Target: density of CoRu7 (Pmmm) equal to 11.667 g/cm³, within 0.020 g/cm³. The biaxial strain in the (001) plane needed is found from PBE calculations in VASP 6.6.1. Only the settings 0, +0.8, +1.6 and +2.4 % are available for calculation.

The first run is made at 0 %. Result: 11.815 g/cm³. Result so far: too high. It is known that stretching a crystal usually lowers its density. Accordingly, +0.8 % was run next and gave 11.678 g/cm³. At +0.8 %, 11.678 g/cm³ lies within the tolerance. The search ends after two runs.